I now ask what biaxial strain in its plane brings the work function of TaMoSe4 (single layer) to 5.396 eV, allowing a tolerance of 0.003 eV. To find out, I carried out a series of PBE+rVV10L calculations in VASP. The geometries come from an earlier relaxation with PBEsol. Calculations are available only at the following settings: -2.4, -1.2, 0, +1.2 and +2.4 %.

At +1.2 %, the starting point, the result is 5.466 eV. Being above the target, this result calls for a second run to establish the direction. At −1.2 % I obtain 5.405 eV. The direction was right, the distance too small. Going on to −2.4 %, I find 5.397 eV. This lies within the tolerance of the target, so I end the search here, after three runs.